The aim is to find the number of layers at which GaSe (P6_3/mmc) attains a band gap of 1.97 eV (tolerance 0.05 eV). Calculations with r2SCAN in GPAW 26.7.0 are used to answer this. All calculations start from geometries previously relaxed with PBE+D3(BJ). Results can be obtained at 1, 2, 3 and 4 layers. Intermediate or additional settings are not available.

A first calculation is made at 4 layers, with the result 1.60 eV. An extreme setting was used for the first run, and the resulting value fell short of the target. The remaining settings all lie on one side of it. Of these, 3 layers came next and gave 1.74 eV. The change was in the right direction but insufficient. Continuing to 2 layers yields 2.00 eV. The value is sufficiently close to the target of 1.97 eV, and the search is complete after three runs.